**Crystal selection by effective electron mass among crystals of space group P2/c**

Using VASP and r2SCAN, the effective electron mass is calculated for candidates from a set of 12 crystals of space group P2/c, one at a time, until a value within 0.070 mₑ of 0.801 mₑ is found.

Earlier calculations give the following values of band gap for the candidates.

\begin{tabular}{lr}
\hline
candidate & band gap (eV) \\
\hline
LaScAg2O4 & 2.755 \\
SnSiO3 & 2.793 \\
LuNbO4 & 3.818 \\
LaTaO4 & 4.404 \\
TaNbBi2O8 & 3.270 \\
YTaO4 & 4.533 \\
TaBi2PO8 & 4.334 \\
TaBi2SbO8 & 2.936 \\
TaBi2AsO8 & 3.847 \\
LiAuTe4 & 0.385 \\
YNbO4 & 3.862 \\
CsKPtC2 & 1.221 \\
\hline
\end{tabular}

Among crystals of space group P2/c, a larger band gap has mostly gone with a larger effective electron mass in earlier results. The next candidate is chosen on this basis.

Run 1, YTaO4: 1.743 mₑ.

Since the value exceeds the target, the search moves to a smaller band gap. SnSiO3, at 2.793 eV, gives 0.372 mₑ.

Assuming a linear relation between the last two points gives 3.337 eV. The remaining candidate closest to this in band gap is TaNbBi2O8 (3.270 eV). Its value is 0.507 mₑ.

The two most recent results, on a straight line, reach the target at a band gap of approximately 4.309 eV. Calculated next: TaBi2PO8 (4.334 eV), with 0.807 mₑ.

The search is complete: the crystal sought has been identified after four runs.